# Selecting among crystals that contain tantalum by Young's modulus

The task is to find a crystal with a Young's modulus of 180 GPa, within 10 GPa, among 11 crystals that contain tantalum. Each candidate is calculated separately with PET-OMat-S in UPET.

The table below lists the volume per atom of each candidate, as known from earlier calculations.

```
candidate	structure	volume per atom (Å³)
Ta2SiGe3	Amm2	16.05
TiTaNb2N4	P4/mmm	10.68
TaSe4	P4/mcc	22.85
Ta5MoC6	C2/m	11.10
TaAl2Ru3	P4/mmm	14.45
Ta4CN	P2_1/m	13.73
TaW5N6	Cm	10.47
TiTa3P4	Pm-3m	16.03
TiTaAl3Ni3	R3m	13.75
TaW	CsCl type	17.08
Ta2AlC	R3m	14.53
```

Among crystals that contain tantalum, a larger volume per atom has in earlier results mostly gone together with a lower Young's modulus. The search draws on this tendency.

The first candidate is Ta4CN. Its Young's modulus comes out as 277 GPa. Since the value is too high, the next candidate should have a larger volume per atom. For TaW (17.08 Å³), the result is 181 GPa. The result falls within the tolerance around the target. This crystal is therefore the one looked for, found after two runs.